Matching the minimum direct gap of H3C8N2O2 (P2_1) to a target value through the pressure

At which pressure does the minimum direct gap of H3C8N2O2 (P2_1) come to 1.434 eV, within 0.005 eV? This is determined with r2SCAN+rVV10 in VASP. Structures relaxed previously with r2SCAN+D3(BJ) were used for these calculations. Calculations are available for 0, 1.5, 3, 4.5 and 6 GPa only.

The first calculation, at 4.5 GPa, results in 1.443 eV. As the result is too high and its dependence on the setting is not yet known, 3 GPa is tried as a second point. It yields 1.464 eV.

The value moved away from the target with the last step. The setting is taken to the other side, to 6 GPa, and gives 1.431 eV. The target of 1.434 eV is met within the tolerance, and the search is stopped. Interpolation between the runs places exactly 1.434 eV at about 5.63 GPa.